### Lattice parameter b of AlCuAgPt (Pmmm) versus pressure: search for a target value

The lattice parameter b of AlCuAgPt (Pmmm) should reach 3.801 Å, within 0.002 Å. The pressure needed for this is found by PET-MAD-S 1.6 calculations in UPET. Runs can be made at 0, 3, 6 and 9 GPa and at no other settings.

Starting at 6 GPa, the result is 3.788 Å. The result so far is too low. The search continues on the side indicated by the fact that pressure usually shortens the lattice parameters, with 0 GPa giving 3.816 Å.

Fitting a straight line to the last two runs puts the target near 3.2 GPa. At 3 GPa, the nearest available setting, the result is 3.801 Å. This satisfies the target within tolerance, and the search ends.